### Finding the biaxial strain in the (0001) plane that gives TiCd2SnO6 (R3) a chosen minimum direct gap

This search looks for the biaxial strain in the (0001) plane at which the minimum direct gap of TiCd2SnO6 (R3) equals 2.431 eV, to within 0.010 eV. All runs are done with PBE+rVV10L in VASP. The crystal structures were relaxed beforehand with r2SCAN. Only -1.6, -0.8, 0, +0.8 and +1.6 % are possible as settings for the runs.

Starting at 0 %, the calculation gives 2.343 eV.

That is too low. One run does not show which way to go, so a second run is made at +0.8 %. It gives 2.283 eV.

A straight line through the last two points crosses the target at about -1.17 %. Of the available settings, -0.8 % is nearest. It gives 2.392 eV.

Drawing a straight line through the last two results puts the target near -1.37 %. The next run is at -1.6 %, the nearest setting available, and gives 2.432 eV.

This result is close enough to the target, so no further run is needed.